**Which of the crystals of four elements has the wanted minimum direct gap**

I search 9 crystals of four elements for a minimum direct gap of 2.0 eV, allowing 0.1 eV. One candidate at a time, I compute the minimum direct gap with PBEsol in CP2K 2026.2.

I start from the volumes per atom found in earlier calculations, listed here for each candidate.

| candidate | structure | volume per atom (Å³) |
|---|---|---|
| Li2MoGeO6 | R-3 | 9.670 |
| KGeAsO | R3m | 32.429 |
| K4CdAsP | R3m | 36.944 |
| Ca2TaBiO6 | I4/m | 14.125 |
| Ca2ZrSnO6 | Fm-3m | 13.674 |
| LaTiAgO4 | I4mm | 12.938 |
| ZrTiPb2O6 | Fm-3m | 13.328 |
| Li2ZnSnS4 | Pc | 21.436 |
| Ti2SnPb3O9 | Pmm2 | 13.386 |

Earlier results for crystals of four elements show that those with a larger volume per atom mostly have a smaller minimum direct gap. I use this to choose the next candidate. First I calculate Li2MoGeO6: 2.6 eV. To bring the value down I need a larger volume per atom, so I calculate Ca2TaBiO6 (14.125 Å³) and find 2.6 eV. Too high. I move to a larger volume per atom and choose Li2ZnSnS4 (21.436 Å³), which gives 2.0 eV. The result is within the tolerance, so this is the crystal I wanted.